Matching a wanted density within a set of crystals of space group I-42d

Among 9 crystals of space group I-42d, one was sought whose density came to 6.298 g/cm³, to within 0.100 g/cm³. The candidates were calculated one by one with LDA, using GPAW 26.7.0.

The table below lists the mean atomic mass of the candidates, which was known before the search began.

```
candidate  mean atomic mass (u)
InCuTe2                   108.4
MgSiP2                     28.6
CdSiAs2                    72.6
ZnGeP2                     50.0
CuBTe2                     82.4
ZnSiAs2                    60.8
In2SbAs                   106.6
LiInTe2                    94.2
MgGeP2                     39.7
```

Previous results had indicated that, among crystals of space group I-42d, a higher mean atomic mass usually meant a higher density, and candidates were chosen with this in view.

The first crystal calculated was ZnGeP2. Its density came out at 4.322 g/cm³. Since the result was too low, the search moved to LiInTe2, a crystal with a higher mean atomic mass of 94.2 u. Its value was 5.036 g/cm³. This was too low, so a crystal with a higher mean atomic mass was taken next: InCuTe2, whose mean atomic mass was 108.4 u. It gave 6.336 g/cm³. This crystal matched the target, and the search was complete after three runs.